The electron affinity of AlI3 (single layer) depends on the biaxial strain in its plane. Runs with r2SCAN in VASP are used to find where it comes to 3.63 eV, within 0.01 eV. Runs can only be done at 0, +1, +2 and +3 %. Nothing in between is available.

A first run at 0 % gives a value of 3.59 eV.

Run 1 was at an end of the available range. The value was too low. The search continues on the one remaining side. Setting +1 % gives 3.63 eV. This lies within the tolerance, and the search ends.